This section shows how the biaxial strain in the (001) plane needed for a minimum direct gap of 0.17 eV in Si2Ge3Sn (Imm2) can be found by calculation. We accept a deviation of 0.01 eV and use PBE in CP2K 2026.2. The calculations can be carried out only at the following settings: -2.4, -1.2, 0 and +1.2 %.

A first calculation is made at 0 %. The result is 0.24 eV. We are above the target, and from one result we cannot yet tell the direction. We therefore calculate at -2.4 % as well, with the result 0.39 eV.

The last two runs define a straight line, which crosses the target at approximately +1.1 %. At the nearest available setting, +1.2 %, we obtain 0.17 eV. At +1.2 % we obtain 0.17 eV, which is within the tolerance. The search is complete after three runs.